The aim is to find the share of Se replaced by Te at which the lattice parameter b of ZrTiSe4 (single layer) reaches 6.750 Å, within 0.020 Å. This is determined from SevenNet-0 calculations in SevenNet. The available settings are limited to 0, 25, 50, 75 and 100 %.

The initial run is at 0 %. It gives 6.381 Å. Starting from an extreme setting gave a value that is too low. That leaves settings on one side only, and the next run, with 25 %, gives 6.477 Å. Fitting a straight line to the last two results puts the target near 96 %. The run is made at 100 %, the nearest available setting, giving 6.737 Å. This meets the target within the tolerance. The search ends after three runs.